The question is at which strain along [001] under uniaxial stress the volume per atom of InP (zinc blende) reaches 25.21 Å³, within 0.01 Å³. This is answered by calculations with Vashishta in LAMMPS. The available settings are limited to -2.25, -1.5, -0.75 and 0 %.

A first calculation was made at -2.25 %, giving 25.10 Å³. The value so far is too low. Since stretching a crystal usually gives it more volume, the next run uses -0.75 %, which gives 25.21 Å³. That lies within the tolerance, and no further runs were needed.